Exercise: search 11 crystals that contain scandium for an elastic constant C33 of 135.9 GPa. The tolerance is 10.0 GPa. We calculate one candidate at a time with PET-OMat-S in UPET 0.3.1. The table lists the volume per atom of each candidate. These values come from earlier calculations.

| candidate | structure | volume per atom (Å³) |
|---|---|---|
| ScTaMn4 | P-6m2 | 13.44 |
| Sc2AlGaO6 | R3 | 10.65 |
| SrScMnFeO6 | R3 | 11.46 |
| KScFe2O4 | P4/mmm | 13.62 |
| YScPb | I4/mmm | 27.54 |
| Sc5In2N7 | I-4m2 | 15.06 |
| YSc7N8 | P4/mmm | 11.98 |
| Sc2TlBi3 | P-6m2 | 31.28 |
| Sc5FeN6 | P-3m1 | 10.79 |
| ScGaBi2O6 | R3 | 13.30 |
| LaScBi2O6 | R3 | 15.92 |

We can use a trend found in earlier results for crystals that contain scandium. In these crystals, the elastic constant C33 is mostly lower where the volume per atom is larger. That guides our choice.

We start with KScFe2O4. The calculation gives 64.0 GPa. This is too low. So we choose a crystal with a smaller volume per atom: Sc2AlGaO6, with 10.65 Å³. It gives 290.7 GPa. A straight line through the last two results puts the target at a volume per atom of about 12.68 Å³. Of the remaining crystals, ScGaBi2O6 comes nearest, with 13.30 Å³. It gives 141.2 GPa. The value matches the target within the tolerance. This crystal is the one sought, found after three runs.